Finding the biaxial strain in the (111) plane that gives RbF (rock salt) the wanted volume per atom

For RbF (rock salt), the volume per atom is to be brought to 21.433 Å³, within 0.020 Å³, by varying the biaxial strain in the (111) plane. Calculations with PBEsol+D3(BJ) in SIESTA supply the values. Results can be obtained at 0, +0.8, +1.6 and +2.4 %, but not at intermediate settings.

The search begins at 0 %, which gives 21.081 Å³. It is established that stretching a crystal usually gives it more volume. With the value so far too low, the search continues at +1.6 %. The result is 21.348 Å³. A straight line through the last two runs reaches the target at about +2.11 %. The nearest available setting is +2.4 %, which gives 21.427 Å³. With the target at 21.433 Å³, the result falls within the tolerance. The search therefore stops.

Below, the same runs appear in tabular form, earliest first.

```
strain (%),volume per atom (Å³)
0,21.081
1.6,21.348
2.4,21.427
```